**Which of the crystals of four elements has the wanted longitudinal speed of sound**

The aim is to identify, among 9 crystals of four elements, a crystal with a longitudinal speed of sound of 4.930 km/s within 0.080 km/s, calculating the longitudinal speed of sound of one candidate after another with MACE-MPA-0+D3(BJ) in MACE.

Already known for all of them, the mean atomic mass is shown in the following table.

```
candidate   structure  mean atomic mass (u)
Zn4SiSnO8       F-43m                    38
Al2GaInSe6         R3                    71
In2GeSnO7          Cm                    48
Li3NbTe3Se        R3m                    72
ScGa2InO6          Cm                    40
Sr2SnPbO6       Fm-3m                    60
Ba3Zr2SnO9     P4/mmm                    57
Ba3HfTi2O9       Amm2                    55
Mg4TiSiO8       F-43m                    22
```

For crystals of four elements, earlier calculations indicate that where the mean atomic mass is higher, the longitudinal speed of sound is mostly lower. This trend steers the search.

First to be calculated is Ba3HfTi2O9, which comes out at 6.032 km/s. The value is too high, which points to a higher mean atomic mass. The next choice, Al2GaInSe6 at 71 u, yields 4.408 km/s. To bring the result up, a crystal with a lower mean atomic mass is needed, and Sr2SnPbO6, with a mean atomic mass of 60 u, gives 5.756 km/s. The search ends here without a match. Taken together, the results so far and the rule that guided the search place the mean atomic mass of the wanted crystal between 60 u and 71 u, yet none of the untried candidates falls in that range. The closest value found was that of Al2GaInSe6, at 4.408 km/s.